We look among 8 crystals with the half-Heusler structure for a lattice parameter a of 6.612 Å, within 0.030 Å. The lattice parameter a is computed for a single candidate at a time, using r2SCAN in the unnamed code. One property is known from the start: the mean atomic mass. The table lists it for every candidate.

| candidate | mean atomic mass (u) |
|---|---|
| NbRuSb | 105.2 |
| YPtSn | 134.2 |
| NiPtSi | 94.0 |
| LaPtSn | 150.9 |
| MgAgSn | 83.6 |
| TbNiSb | 113.1 |
| CuGeAs | 70.4 |
| WMoSi | 102.6 |

Earlier results for crystals with the half-Heusler structure show a pattern. Those with a higher mean atomic mass mostly have a larger lattice parameter a. This guides the choice of the next candidate.

1. MgAgSn comes first. It gives 6.480 Å.
2. To bring the value up, we need a higher mean atomic mass. NiPtSi has 94.0 u and gives 5.566 Å.
3. The rule of thumb fails for NiPtSi. Its result lies further off. Clearly the mean atomic mass is not the only factor, so the search goes on. To bring the value up, we need a higher mean atomic mass. LaPtSn has 150.9 u and gives 6.865 Å.
4. A linear estimate points to a mean atomic mass near 139.8 u. The nearest remaining candidate is YPtSn, with 134.2 u. Its result is 6.618 Å.

The result is within the tolerance of the target value. This crystal is the answer.